Goal: find the strain along [1-100] under uniaxial stress at which the transverse strain of GaInN2 (P3m1) is -0.65 %, give or take 0.06 %. The calculations are done with PBE in VASP 6.6.1. The available settings are -2.4, -1.2, +1.2 and +2.4 %, and no others can be run.

We start at -2.4 % and get 0.65 %. Given that a crystal that is stretched in one direction usually shrinks across it, and with the last value too high, the search moves on to +1.2 %. That run gives -0.31 %.

A linear estimate from the last two runs gives about +2.5 %. The nearest setting we can use is +2.4 %, and it gives -0.61 %. With that, the result is inside the tolerance and no further runs are needed.